Using UPET with PET-MAD-S 1.6+D3(BJ), we search for the pressure at which the lattice parameter a of TiSnS4 (P-3m1) equals 3.520 Å to within 0.003 Å. The settings open to us are limited to 0, 1, 2 and 3 GPa, so only these can be considered.

A first run at 0 GPa gives a value of 3.552 Å. We know that pressure usually shortens the lattice parameters. With the current value too high, this points to 2 GPa as the next setting, and the run there gives 3.525 Å. We moved in the right direction but did not go far enough. The next run is at 3 GPa, further on, and gives 3.512 Å. Since the neighbouring settings 2 GPa and 3 GPa give results on either side of the target of 3.520 Å, and both fall outside the tolerance, the search cannot succeed with the settings available. The nearer result belongs to 2 GPa, at 3.525 Å. Linear interpolation between the two suggests a setting of about 2.4 GPa.